Target: a density of 8.08 g/cm³ for HfSn3O8 (P-4m2), within 0.04 g/cm³. The setting varied is pressure, and each run is carried out with PBE in VASP 6.6.1. Runs are possible at 0, 4, 8 and 16 GPa and at no other setting.

Starting at 8 GPa gives a value of 8.19 g/cm³.

At this point the result is too high. It is known that pressure raises the density, so the search moves to 4 GPa, obtaining 8.00 g/cm³. No setting meets the tolerance. The target of 8.08 g/cm³ lies between the results for the neighbouring settings 4 GPa and 8 GPa, but neither is close enough. The nearer is 4 GPa, at 8.00 g/cm³. A straight line between the two results reaches the target at about 5.7 GPa.